The search covers 8 crystals that contain indium and looks for a band gap of 6.1 eV within 0.2 eV. Each candidate is calculated in turn with PBE0 in VASP. All calculations use structures relaxed earlier with HSE06.

The mean atomic mass of each candidate is already known:

| candidate | structure | mean atomic mass (u) |
|---|---|---|
| InAgS2 | I-42d | 71.7 |
| Na2InH4ClO4 | P4/nmm | 22.0 |
| Na4InBH8Cl2O8 | P-4m2 | 17.7 |
| In2Cu2TeS3 | C2 | 72.6 |
| ScInAg2S4 | P222_1 | 63.0 |
| LiInCd2Se4 | I-42m | 82.8 |
| InAgSe2 | I-42d | 95.2 |
| ScInAg2S4 | I-4 | 63.0 |

Earlier results for crystals that contain indium indicate that those with a higher mean atomic mass mostly have a smaller band gap, and the search uses this.

Starting with InAgSe2, the result is 1.6 eV. Too low. A candidate with a lower mean atomic mass is next, Na4InBH8Cl2O8 (17.7 u), which gives 6.2 eV. The crystal therefore meets the target 6.1 eV, which completes the search.